SrAgBiSe3 (P2_1/m): finding the thickness of a film with (010) faces that gives a chosen mean nearest-neighbour distance

For SrAgBiSe3 (P2_1/m), the aim is a mean nearest-neighbour distance of 2.7397 Å within 0.0020 Å. The thickness of a film with (010) faces is varied, and each setting is calculated with r2SCAN+D3(BJ) in the unnamed code. We were able to run the calculations at 4.2, 6.3, 8.4 and 10.4 Å, and at no other settings.

We begin at 6.3 Å, which yields 2.7222 Å. That result is too low. To see which direction raises it, a second run is made at 10.4 Å, giving 2.7401 Å. The search is therefore complete after two runs.